Which of 12 films with (10-10) faces has a surface energy of 0.70 J/m², within 0.06 J/m²? We calculated the surface energy with PET-OMAD-S+D3(BJ) in UPET, one candidate at a time.

The candidates and their mean nearest-neighbour distance, taken from earlier calculations, are given below.

| candidate | crystal structure | film | mean nearest-neighbour distance (Å) |
|---|---|---|---|
| AlInO3(10-10) | P6_3/mmc | 8.5 Å | 1.9016 |
| AlGa5N6(10-10) | P31m | 4.8 Å | 1.8583 |
| InAs(10-10) | wurtzite | 7.4 Å | 2.5834 |
| ScGaN2(10-10) | R-3m | 5.4 Å | 1.9199 |
| AlP(10-10) | wurtzite | 16.6 Å | 2.3248 |
| ZnO(10-10) | wurtzite | 8.4 Å | 1.8956 |
| Al6SbAs3P2(10-10) | P31m | 18.1 Å | 2.3918 |
| InP(10-10) | wurtzite | 10.8 Å | 2.4934 |
| GaAs(10-10) | wurtzite | 3.4 Å | 2.4048 |
| CdS(10-10) | wurtzite | 10.7 Å | 2.4571 |
| InCuO2(10-10) | R-3m | 5.7 Å | 1.8559 |
| Mg2ZnO3(10-10) | P-3m1 | 7.8 Å | 1.9591 |

The choice of candidates followed a trend from earlier results for films with (10-10) faces. In these, the surface energy mostly falls as the mean nearest-neighbour distance rises. We began with ScGaN2(10-10), which gives 2.31 J/m². The value is too high. The next candidate, InP(10-10), has a larger mean nearest-neighbour distance of 2.4934 Å and gives 0.87 J/m². The linear estimate for the mean nearest-neighbour distance is 2.5611 Å. Among those left, InAs(10-10) is closest, at 2.5834 Å. Its value is 0.70 J/m². This crystal meets the target of 0.70 J/m², and the search ends.